### Finding the biaxial strain in the plane normal to [001] that gives YMn6Sn6 (P6/mmm) the wanted pressure

At which biaxial strain in the plane normal to [001] does YMn6Sn6 (P6/mmm) have a pressure of -1.3 GPa? We accept a deviation of 0.5 GPa. The calculations use PBEsol in the unnamed code. Pick the setting from this list: -1.47, -0.99, +0.59 and +3.69 %. Other values cannot be run.

First we calculate at +3.69 %. This gives -5.9 GPa. With +0.59 % we get -1.1 GPa. We chose this setting because the last value was too low and stretching a crystal lowers the pressure in it. This is close enough to -1.3 GPa. We stop after two runs.